Here the aim was a minimum direct gap of 1.07 eV, within 0.07 eV, among 9 crystals with the wurtzite structure. Each candidate was calculated in turn at the r2SCAN+rVV10 level in VASP. Earlier calculations provide the mean nearest-neighbour distance for every candidate, as given below.

```
candidate  mean nearest-neighbour distance (Å)
GaN                                      1.945
ZnSe                                     2.444
GeC                                      1.981
CdSe                                     2.648
ZnO                                      1.969
BAs                                      2.064
InAs                                     2.633
AlP                                      2.364
BP                                       1.955
```

Earlier results for crystals with the wurtzite structure show that those with a larger mean nearest-neighbour distance mostly have a smaller minimum direct gap, and this trend guided the choice of candidates. With AlP as the first candidate, the minimum direct gap is 2.92 eV. Next, CdSe was chosen for its larger mean nearest-neighbour distance of 2.648 Å, since the previous value was too high. It yields 1.06 eV. No other candidates were needed, because this crystal meets the target of 1.07 eV within the tolerance.